To answer at which strain along [11-20] under uniaxial stress the uniaxial stress of SiS2 (CdI2 type) reaches 0.88 GPa within 0.20 GPa, runs with HSE06+D3 in VASP 6.6.1 are carried out. Within this work, runs are possible at -1, -0.5, +0.5 and +1 % and at no other settings.

First, +1 % is tried, giving 1.97 GPa. It is known that more stretching needs more tensile stress. With the present value too high, the next run therefore uses -0.5 %, which yields -1.05 GPa.

According to a linear estimate from the last two runs, the target lies near +0.46 %. The closest available setting, +0.5 %, gives 1.00 GPa. Since this result is close enough to the target of 0.88 GPa, the search ends.

The complete set of runs, arranged in the order in which they were made, is given in the table that follows.

<table>
<tr><th>strain (%)</th><th>uniaxial stress (GPa)</th></tr>
<tr><td>1</td><td>1.97</td></tr>
<tr><td>-0.5</td><td>-1.05</td></tr>
<tr><td>0.5</td><td>1.00</td></tr>
</table>